For 9 crystals of space group R3m that contain phosphorus, a maximum zone-centre phonon frequency without LO shift of 442 cm⁻¹ is sought, within 10 cm⁻¹. One candidate at a time is calculated, using MACE-MPA-0 in MACE 0.3.16.

For each candidate, bulk modulus has already been calculated. The results are given in the table.

```
candidate,bulk modulus (GPa)
B5As2P3,168
Al8SbP7,89
Al8As4P3N,87
Ga5AsP4,79
Al8P7N,98
Al4AsP3,94
InTlP2,64
Ga7As3P4,75
In4BiSbP2,45
```

Earlier results are available for crystals of space group R3m that contain phosphorus. They show that those with a higher bulk modulus mostly have a higher maximum zone-centre phonon frequency without LO shift, and the candidates are chosen accordingly.

The first choice is Al8SbP7, with a result of 453 cm⁻¹.

The value is too high. The next candidate, Al8As4P3N, has a lower bulk modulus (87 GPa). For it, 450 cm⁻¹ is obtained.

This crystal meets the requirement. The search is finished after two runs.